To find the share of Al replaced by Ga that gives AlH3 (Fd-3m) a density of 1.4 g/cm³ (within 0.1 g/cm³), I ran a series of r2SCAN calculations in GPAW 26.7.0. Runs can be set up at 0, 25, 50, 75 and 100 %, but not at any setting other than these.

The first calculation is at 100 % and yields 2.4 g/cm³. The first run used a setting at one end of the range, and its value came out too high. That leaves only the settings on one side, so the next run uses 75 %. It gives 2.1 g/cm³. From a straight line through the two most recent results, the target should be at about 17 %. The run at 25 %, as close as possible to that, gives 1.4 g/cm³. This result is close enough to 1.4 g/cm³, and the search ends after three runs.